We look for a crystal with a work function of 4.6 eV, within 0.1 eV. There are 12 films with (111) faces to choose from. Each candidate is calculated on its own, with PBE in Quantum ESPRESSO 7.5. Earlier calculations provide one more number per candidate, the mean nearest-neighbour distance. See the table.

| candidate | crystal structure | film | mean nearest-neighbour distance (Å) |
|---|---|---|---|
| Co(111) | fcc | 6.1 Å | 2.4605 |
| In5Au2(111) | – | 8 Å, Au at the surface | 2.9966 |
| VCo2Si3(111) | – | 12 Å, V at the surface | 2.3161 |
| VAg3(111) | Cu3Au type | 4.8 Å | 2.7981 |
| La9Al2In(111) | – | 9 Å, Al at the surface | 3.3836 |
| FeSi2(111) | fluorite | 15.6 Å | 2.3085 |
| La3In(111) | – | 9 Å, In at the surface | 3.4432 |
| Pd(111) | fcc | 9.1 Å | 2.7852 |
| Al3Cu(111) | Cu3Au type | 11.4 Å | 2.6923 |
| W(111) | bcc | 7.4 Å | 2.6079 |
| Al3Sn2(111) | – | 12 Å, Sn at the surface | 2.8550 |
| Al3Cu2(111) | – | 12 Å, Cu at the surface | 2.6041 |

We use a trend from earlier results. In films with (111) faces, a larger mean nearest-neighbour distance usually comes with a smaller work function.

1. The search begins with Al3Sn2(111), which gives 3.9 eV.
2. This falls short. We try Co(111), with a smaller mean nearest-neighbour distance of 2.4605 Å. It gives 5.0 eV.
3. The linear estimate for the mean nearest-neighbour distance is about 2.6040 Å. No crystal left matches it exactly. Al3Cu2(111) comes closest with 2.6041 Å and gives 4.6 eV.

This is the crystal we were looking for.